### A search over uniaxial strain along z for a chosen pressure of SiO2 (rutile)

Calculations with PBE in the unnamed code were used to determine at which uniaxial strain along z the pressure of SiO2 (rutile) came to 9.24 GPa, within 0.50 GPa. Only the settings -3, -2.4, -1.8, -1.2 and -0.6 % were available for the runs.

The first run, at -1.8 %, gave 6.63 GPa.
At this stage the result was too low. It is known that stretching a crystal lowers the pressure in it, so the search moved to -2.4 %. There the value was 8.96 GPa.
The result lay within the tolerance of the target, so the search for 9.24 GPa was complete after two runs.